This section determines the biaxial strain in the (001) plane for which the strain normal to the plane of CdSnSb2 (I-42d) is -0.8 % within 0.2 %. All runs use optB88-vdW in CP2K. Runs are available at -1.5, -0.75, +0.75 and +1.5 % and at no intermediate or further settings.

The first run, at -1.5 %, gives 1.8 %. It is known that a crystal that is stretched in a plane usually gets thinner across it. With the current value too high, this points to +0.75 % as the next setting. The run gave -0.8 %. The result is within the tolerance, which ends the search. In total, two runs were needed.